At which biaxial strain in the (001) plane the band gap of Ga3AlAs4 (Cm) comes to 1.43 eV, within 0.01 eV, is settled here by calculations with HSE06@PBE in GPAW. The crystal structures had been relaxed beforehand with PBEsol. Within this work, runs are possible at -1, -0.5, 0, +0.5 and +1 % and at no other settings.

With -1 % as the first setting, the result is 1.53 eV. A value that is too high at an end of the range leaves just one direction to go. So the search moves to 0 %. This run gives 1.51 eV. Moving on in the same direction, the next run is at +1 % and gives 1.35 eV. From a straight line through the last two points, about +0.50 % should reach the target. Running at the nearest setting, +0.5 %, gives 1.43 eV. With this value inside the tolerance, the search is complete after four runs.